## Search for the pressure at which La2WS6 (R-3) reaches a given lattice parameter c

Goal: a lattice parameter c of 14.75 Å for La2WS6 (R-3), within 0.02 Å, by varying the pressure. All runs use PBE in VASP. Only the settings 0, 1.5, 3 and 4.5 GPa are available for runs.

The first run, at 0 GPa, gives 14.87 Å. So far the value is too high. Given that pressure usually shortens the lattice parameters, 1.5 GPa is run next and produces 14.74 Å. The tolerance is met, which completes the search after two runs.